The question is at which biaxial strain in the (001) plane the mean nearest-neighbour distance of Si2Ge2SnC (Imm2) reaches 2.239 Å, within 0.002 Å. Calculations with PBEsol in VASP 6.6.1 answer it. Calculations are available only at -1, 0, +1 and +2 %, so the answer must be chosen from these settings.

Starting at -1 % gives 2.216 Å. It is known that stretching a crystal usually moves its atoms apart. The present value is too low, so the search moves to 0 % and obtains 2.226 Å. A linear estimate from the last two results puts the target at about +1.3 %, so the run is made at +1 %, the closest setting available, and gives 2.235 Å. The change was in the right direction yet fell short, and +2 % is tried next, with 2.245 Å as the result. Between the neighbouring settings +1 % and +2 % the result crosses 2.239 Å, but no available setting lands within the tolerance. The closest is +1 %, at 2.235 Å. A linear estimate puts the crossing at about +1.4 %.

For reference, the runs described above are listed below in the order of execution.

```
strain (%)  mean nearest-neighbour distance (Å)
-1                                        2.216
0                                         2.226
1                                         2.235
2                                         2.245
```